To find the biaxial strain in the (11-20) plane at which the mean nearest-neighbour distance of Zr3Al3C5 (P6_3/mmc) comes to 2.0993 Å within 0.0030 Å, we ran PBEsol calculations in VASP. Runs were only possible at -3.6, -2.4, -1.2 and 0 %.

A first run was made at 0 % and gave 2.1371 Å. Because stretching a crystal usually moves its atoms apart and the last result was too high, the next setting followed directly: -2.4 %. Its run gave 2.1010 Å. With that, the target was met and the search was closed.